The 11 crystals with the zinc-blende structure considered here are calculated one at a time with vdW-DF-C09 in SIESTA, until one gives a density of 6.66 g/cm³ within 0.10 g/cm³.

The known mean atomic masses of the candidates are as follows.

| candidate | mean atomic mass (u) |
|---|---|
| CdSe | 95.7 |
| InSb | 118.3 |
| BP | 20.9 |
| SiGe | 50.4 |
| SnC | 65.4 |
| BeSe | 44.0 |
| AlAs | 51.0 |
| AlN | 20.5 |
| TaC | 96.5 |
| CdTe | 120.0 |
| GaN | 41.9 |

Within crystals with the zinc-blende structure, earlier work shows that a higher density is mostly found together with a higher mean atomic mass, and candidates are chosen accordingly.

The first calculation, for AlAs, yields 3.64 g/cm³.

The result falls short of the target. The next candidate is therefore TaC, whose mean atomic mass is higher at 96.5 u, and it yields 11.58 g/cm³.

A straight line through the last two results puts the target at a mean atomic mass of about 68.3 u. Of the candidates left, SnC comes nearest (65.4 u), and it gives 6.59 g/cm³.

With the target of 6.66 g/cm³ met within the tolerance, the search ends here, after three runs, with this crystal.